Among 16 crystals that contain molybdenum, which one reaches a formation energy of −1.7389 eV/atom, within 0.1000 eV/atom? We calculate the formation energy with PBE in the unnamed code, candidate by candidate. For each candidate, earlier calculations provide the mean nearest-neighbour distance. These values are collected below.

```
candidate            mean nearest-neighbour distance (Å)
Ga3Mo2 (P4/m)                                      2.580
Ba2Sr2RuMoO8 (Amm2)                                2.175
MoN (P6_3/mmc)                                     2.165
WMoC (I-4m2)                                       2.083
MoTeO6 (Cmmm)                                      1.908
WMoSi2Ge2 (Amm2)                                   2.646
TiAl4Mo (Amm2)                                     2.678
W3MoO12 (Im-3m)                                    1.911
Ti2TaNbMo4 (P2/m)                                  2.722
ReMoO6 (P4/nmm)                                    1.826
V3MoO8 (Cm)                                        1.846
TiAl6Mo (C2/m)                                     2.695
MoSiC2 (P3m1)                                      1.938
CrMoO6 (P4mm)                                      1.713
Ir6MoSi6 (P6/mmm)                                  2.474
Ta2InMo (Heusler)                                  2.872
```

For crystals that contain molybdenum, mean nearest-neighbour distance and formation energy tend to rise together. A larger mean nearest-neighbour distance mostly means a higher formation energy. This trend steers the search. We calculate Ta2InMo first. Its formation energy is 0.2689 eV/atom. The result is too high. WMoC has a smaller mean nearest-neighbour distance, namely 2.083 Å. It comes out at −0.0783 eV/atom. Above the target, so we move to a smaller mean nearest-neighbour distance. CrMoO6 (1.713 Å) yields −1.6898 eV/atom. That crystal meets the target of −1.7389 eV/atom. The search ends after three runs.